# Search over thickness of a film with (010) faces for a chosen work function of FeSb2 (Pnnm)

Target: a work function of 4.686 eV for FeSb2 (Pnnm), within 0.005 eV. Calculations with PBE in VASP search over thickness of a film with (010) faces. Only the settings 6.5, 9.8, 13 and 16.3 Å are available for runs.

Run one: 9.8 Å, with 4.668 eV.

This is below the target. To find the direction, a second run follows at 6.5 Å, giving 4.610 eV.

The change moved the result away from the target. At 13 Å, on the opposite side, it is 4.687 eV.

That is close enough to 4.686 eV, within tolerance, so no further run is made.

Every run described, listed in order:

| thickness (Å) | work function (eV) |
|---|---|
| 9.8 | 4.668 |
| 6.5 | 4.610 |
| 13 | 4.687 |